The question is at which pressure the density of SiGe2C (R3m) reaches 5.441 g/cm³, within 0.030 g/cm³. Calculations with PBE in Quantum ESPRESSO are used to answer it. Calculations are available only at 0, 4, 8 and 12 GPa.

The initial run is made at 4 GPa and gives 4.984 g/cm³. So far the value is too low. The relevant fact is that pressure raises the density. Accordingly, 8 GPa is tried next. Its result is 5.267 g/cm³. The last two runs define a straight line that meets the target at roughly 10.5 GPa. The setting 12 GPa lies closest to this. It gives 5.432 g/cm³. This meets the target of 5.441 g/cm³ within the tolerance. Three runs were needed in total.